Among 10 crystals that contain molybdenum, we look for one with a minimum direct gap of 1.54 eV, within 0.04 eV, calculating each candidate separately with rVV10 in the unnamed code.

The formation energy of each candidate is known from earlier calculations and is listed below.

```
candidate   structure  formation energy (eV/atom)
CrMoO6             Pm                       −1.88
Mo4Te7Se         P3m1                       −0.22
WMoO6            Amm2                       −2.17
WMo3S8          P-6m2                       −0.95
WMo3Se12           Pm                       −0.07
W2Mo2TeSe7         Cm                       −0.46
WMo3O12            Pm                       −2.13
WMo3S12            Pm                       −0.41
Mo4Te3Se4S         Pm                       −0.47
Mo2Te3S            Cm                       −0.35
```

Among crystals that contain molybdenum, a higher formation energy mostly goes with a smaller minimum direct gap, according to earlier results. The search uses this to choose the next candidate. For WMo3O12, the first candidate, the calculated minimum direct gap is 2.33 eV. The result lies above the target. The next candidate therefore has a higher formation energy: WMo3S8, at −0.95 eV/atom, which gives 1.41 eV. Since the value is too low, we turn to CrMoO6, with a lower formation energy of −1.88 eV/atom. The result is 1.52 eV. The result is close enough to 1.54 eV, so this crystal is the one the search was looking for.